The question addressed by these AM05 calculations in VASP 6.6.1 is at which strain along [110] under uniaxial stress the transverse strain of Al4CuRh (I422) equals -0.632 %, within a tolerance of 0.060 %. Runs can be performed at -2, -1, +1 and +2 %, and at no settings in between.

At -2 %, the first calculation gives a value of 0.658 %. At this point the result is too high. It is known that a crystal that is stretched in one direction usually shrinks across it. This points the search toward -1 %, where the value is 0.331 %. A straight line through the last two runs reaches the target at about +1.9 %. The nearest available setting is +2 %, which gives -0.595 %. With -0.595 % at +2 %, the target of -0.632 % is met. The search took three runs.